# Setting the volume per atom of MnCoNi (P3m1) through the biaxial strain in the (0001) plane

The question here is at which biaxial strain in the (0001) plane the volume per atom of MnCoNi (P3m1) reaches 9.7 Å³, within 0.1 Å³. I answered it with PBEsol calculations in VASP. Keep in mind that we can run it at -3, -1.5, 0, +1.5 and +3 %, and at no other setting.

The first setting tried was 0 %, and it gave 10.2 Å³.

The value so far is too high. Since stretching a crystal usually gives it more volume, the next setting belongs on the side that corrects this, so I tried −3 %, which gives 9.7 Å³. That meets the target within the tolerance, so there was no need to go further. In all, the search used two runs.